A search among films that contain selenium for a prescribed ionisation energy

Among 9 films that contain selenium, a crystal is sought whose ionisation energy equals 5.520 eV to within 0.040 eV. Candidates are calculated one after the other with r2SCAN+rVV10 in the unnamed code. The crystal structures used here had previously been relaxed with r2SCAN.

Earlier calculations provide the band gap for each candidate, as given in the following table.

```
candidate             crystal structure    film  band gap (eV)
Cd2Hg3Te3Se2(010)                    Cm   9.2 Å           1.16
Zn2CdHg3Se3S3(10-10)               P31m   6.2 Å           2.04
Cu2GeSe3(010)                        Cc  17.9 Å           0.25
FeAsSe(100)                      P2_1/c  10.7 Å           0.27
Zn2SeS(11-20)                      P3m1   9.7 Å           2.69
CdHg2Te2Se(11-20)                  P3m1   9.2 Å           1.14
GaInAg2Se4(100)                     I-4  15.0 Å           0.65
BeAg2SnSe4(100)                     I-4   5.9 Å           0.20
MgZnSe2(10-10)                     R-3m   5.5 Å           1.29
```

Earlier results for films that contain selenium show that those with a larger band gap mostly have a higher ionisation energy. This guides the choice of candidates. The first candidate is GaInAg2Se4(100), whose ionisation energy comes out as 5.902 eV. As the value exceeds the target, the next candidate is chosen with a smaller band gap. This is BeAg2SnSe4(100) (0.20 eV), which yields 5.517 eV. This identifies the crystal sought, after two runs.